The question was which of 11 crystals of space group Imm2 that contain selenium had a density of 9.250 g/cm³, within 0.080 g/cm³. We calculated the density one candidate at a time, with GFN1-xTB in tblite.

The mean atomic mass of every candidate was already known and was listed as follows.

```
candidate  mean atomic mass (u)
TaMo3Se8                     92
Mo3SnSe8                     87
VW3Se2S6                     79
W3MoSe8                     107
TiW3Se2S6                    79
W3MoSe2S6                    83
WSeS                         98
Ti2SeS                       52
NbWMo2Se8                    92
NbMo3Se8                     84
ZrW3Se2S6                    83
```

We relied on a trend from earlier results for crystals of space group Imm2 that contain selenium: a higher mean atomic mass mostly came with a higher density.

Our first calculation was for W3MoSe2S6 and gave a density of 7.858 g/cm³. With the result below the target, we chose WSeS, which had a higher mean atomic mass at 98 u, and got 9.136 g/cm³. To bring the value up, the next pick had a higher mean atomic mass. It was W3MoSe8, whose mean atomic mass was 107 u, and the result was 9.297 g/cm³. That matched the target of 9.250 g/cm³, and the search ended after three runs.